## Al4CuRh (P4/mmm): search over pressure for a target volume per atom

I want to find the pressure at which the volume per atom of Al4CuRh (P4/mmm) reaches 16.21 Å³, within 0.07 Å³, using r2SCAN calculations in VASP. My runs have to be done at one of 0, 2.5, 5 and 10 GPa.

The first run, at 10 GPa, gives 15.22 Å³. So far the result is too low. I know that pressure lowers the volume per atom, so the next setting to try was 5 GPa. It gave 15.76 Å³.

The last two runs, joined by a straight line, point to about 0.8 GPa. The closest I can take is 0 GPa, which gives 16.42 Å³. By a straight line through the last two results, the target lies at about 1.6 GPa. I ran the nearest setting, 2.5 GPa, and got 16.07 Å³. Neither 0 GPa nor 2.5 GPa gets within tolerance of the target, although 16.21 Å³ lies between their results and they are adjacent settings. I note 2.5 GPa as the closest, with 16.07 Å³. A straight line through both results crosses 16.21 Å³ at about 1.5 GPa.